For CdHgSeS (R3m), we search for the share of S replaced by Te that yields a density of 6.78 g/cm³ within 0.01 g/cm³, running PBEsol calculations in Quantum ESPRESSO 7.5. We restrict the runs to 0, 25, 50, 75 and 100 %, and no intermediate settings are computed.

We begin at 100 % and obtain 6.84 g/cm³. With the first run at the edge of the range and its value too high, every remaining candidate lies on one side. The search turns to 50 % and obtains 6.73 g/cm³. From the last two runs, a linear estimate gives about 73 %. The nearest setting we can use is 75 %, which yields 6.79 g/cm³. This meets the target of 6.78 g/cm³ within the tolerance, so no further runs are needed.

The next table sets out each of these runs in the order in which they were performed.

```
share replaced (%)  density (g/cm³)
100                            6.84
50                             6.73
75                             6.79
```